Question: what biaxial strain in the (001) plane gives ZnIn2Se4 (I-4) a volume per atom of 26.975 Å³, within 0.050 Å³? Runs at several settings with PBEsol in the unnamed plane-wave code answer it. Possible runs are restricted to the settings -2, -1, 0, +1 and +2 %.

The first run, at 0 %, gives 26.458 Å³.

Current value: too low. Because stretching a crystal usually gives it more volume, the search moves toward +2 %. Result: 26.949 Å³. With this, the target 26.975 Å³ is met within the tolerance. The search is complete.